For LiCl (rock salt), we want a band gap of 9.262 eV (within 0.010 eV) and ask which biaxial strain in the (001) plane gives it. Calculations with G0W0@LDA in ABINIT were used to find out. For the crystal structures we relied on a previous relaxation done with PBEsol. The calculations could be done at -2, -1, 0, +1 and +2 % only.

At 0 %, the result is 9.190 eV. The value is below the target, but from a single run we do not know in which direction to move. A second run at -1 % gives 9.240 eV. The last step went the right way but not far enough, so we went on to -2 %. It gives 9.268 eV. This meets the target of 9.262 eV within the tolerance, which ends the search. To hit 9.262 eV exactly, interpolation between the runs suggests a setting of about -1.79 %.